Question: which of 12 crystals that contain sulfur has a Fermi velocity of 2.88 ×10⁵ m/s, within 0.20 ×10⁵ m/s? We calculate the Fermi velocity with PBE in Quantum ESPRESSO 7.5, one candidate at a time.

The table lists the mean nearest-neighbour distance of every candidate, taken from earlier calculations.

| candidate | structure | mean nearest-neighbour distance (Å) |
|---|---|---|
| CdCuS2 | P-4m2 | 2.357 |
| ZrS | P4/nmm | 2.622 |
| LiTiS2 | R-3m | 2.504 |
| BiS | rock salt | 2.972 |
| LuS | rock salt | 2.679 |
| CaCuS2 | P4/mmm | 2.476 |
| GaS | rock salt | 2.635 |
| MnCuS2 | R-3m | 2.490 |
| VCuS2 | P-3m1 | 2.464 |
| Hf2SN | P4/mmm | 2.438 |
| TiAgS2 | R3m | 2.540 |
| Ga2TeS | R-3m | 2.759 |

The choice is guided by earlier results for crystals that contain sulfur, in which a larger mean nearest-neighbour distance mostly meant a higher Fermi velocity. The first crystal calculated is BiS. Result: 8.08 ×10⁵ m/s. Too high. So next a crystal with a smaller mean nearest-neighbour distance: GaS, whose mean nearest-neighbour distance is 2.635 Å. It gives 8.25 ×10⁵ m/s. GaS went the wrong way, against the rule of thumb. The mean nearest-neighbour distance does not decide everything. We continue. Since that is too high, we pick a crystal with a smaller mean nearest-neighbour distance, namely CdCuS2 at 2.357 Å. It gives 2.91 ×10⁵ m/s. This crystal meets the condition, and the search ends here.